Finding the pressure that gives CS2 (Pbcn) its target minimum direct gap

The question for CS2 (Pbcn) is at which pressure its minimum direct gap reaches 3.592 eV, within 0.030 eV. We answer it with HSE06+D3 calculations in VASP. For this study, runs are limited to 0, 0.5, 1, 1.5 and 2 GPa, with nothing in between.

The first run, at 0 GPa, gives 4.103 eV. Too high at the very first setting, which was already at the edge of the range. So the search can only continue on one side, and 0.5 GPa is the next stop. It returns 3.900 eV. Right direction, not enough distance. The next run is further on, at 1 GPa, and gives 3.764 eV. A linear estimate from the last two points puts the target near 1.63 GPa, so we run the closest setting, 1.5 GPa, and get 3.659 eV. The straight line through the two most recent runs hits the target around 1.82 GPa. At 2 GPa, the nearest available setting, we get 3.572 eV. Close enough to the target of 3.592 eV, so we are done after five runs.